At which pressure does the lattice parameter a of Ba2ZrSnO6 (P4/mmm) reach 5.88 Å, within 0.01 Å? This section answers the question with CHGNet 0.3.0 calculations in the chgnet package. Calculations are available at 0, 3, 6 and 12 GPa and at no other settings.

At 0 GPa, the first run gives a value of 5.96 Å. At this point the value is too high. It is known that pressure usually shortens the lattice parameters, so the search moves to 3 GPa. The result there is 5.91 Å. A straight line through the last two runs reaches the target at about 4.8 GPa. The nearest available setting is 6 GPa, which gives 5.88 Å. This is within the tolerance, so the search ends after three runs.